**Tuning the uniaxial stress of Sr2MoO4 (I4/mmm) by strain along [110] under uniaxial stress**

We seek the strain along [110] under uniaxial stress for which the uniaxial stress of Sr2MoO4 (I4/mmm) equals 2.20 GPa within 0.40 GPa. The calculations are done with PBEsol using Quantum ESPRESSO. Only the settings -2.4, -1.2, +1.2 and +2.4 % were available for the runs.

A first calculation at -1.2 % returns -2.07 GPa. The result so far is too low. It is known that more stretching needs more tensile stress. The next run therefore uses +1.2 %. It gives 1.98 GPa. The tolerance is met, and the search stops after two runs.